## Searching crystals that contain oxygen for a given minimum direct gap

Which of these 12 crystals that contain oxygen has a minimum direct gap of 2.8 eV? We accept anything within 0.2 eV and check candidates one by one with r2SCAN+D3(BJ) calculations in GPAW. Before any of this, the structures had already been relaxed with PBE+D3(BJ).

Here is the mean atomic mass of each candidate, known before the search starts.

```
candidate  structure  mean atomic mass (u)
MgPbO2          P4mm                  65.9
KCuH2O2           C2                  22.8
Bi2Te2O       P4/nmm                 137.8
CuAuO4F2          C2                  45.3
As2IBrO2        P4mm                  64.8
Bi2Se2O       P4/nmm                 118.4
CaH2O2         P-3m1                  14.8
SnO           Pmn2_1                  67.4
ZnO         P6_3/mmc                  40.7
ZnSnO2          P4mm                  54.0
Li2MgO2        P-3m1                  14.0
AlHO2           Pnnm                  15.0
```

We can use a trend from earlier results: among crystals that contain oxygen, when the mean atomic mass goes up, the minimum direct gap mostly goes down. So when the minimum direct gap should be smaller, we pick a candidate whose mean atomic mass is higher.

1. Our first choice is AlHO2, and we get 7.0 eV.
2. The result exceeds the target, so a higher mean atomic mass is needed. Bi2Se2O has 118.4 u and gives 1.0 eV.
3. As the result falls short of the target, SnO, with a lower mean atomic mass of 67.4 u, is calculated next and gives 2.2 eV.
4. Linearly, the last two results point to a mean atomic mass near 41.9 u. The closest candidate still open is ZnO at 40.7 u, which gives 1.1 eV.
5. With ZnO we actually got further from the target, which the rule of thumb didn't predict. Clearly the mean atomic mass doesn't decide everything. With the value below the target, KCuH2O2 is tried next for its lower mean atomic mass of 22.8 u. The result is 2.8 eV.

So KCuH2O2 is our crystal, with 2.8 eV, close enough to 2.8 eV. We needed five runs.